## Finding the pressure for a set elastic constant C33 in SnO2 (rutile)

The search varies the pressure until the elastic constant C33 of SnO2 (rutile) matches 439 GPa within 2 GPa, using PBEsol in VASP. Only the settings 0, 1.5, 3 and 6 GPa are available for this search.

The search begins at 1.5 GPa, which yields 412 GPa.

Too low so far. Since one run cannot show the direction, the search tries 3 GPa next, which gives 420 GPa.

By a linear estimate from the last two runs, the target lies at about 6.6 GPa. At the nearest setting, 6 GPa, the result is 438 GPa.

This result is close enough to 439 GPa, and the search ends after three runs.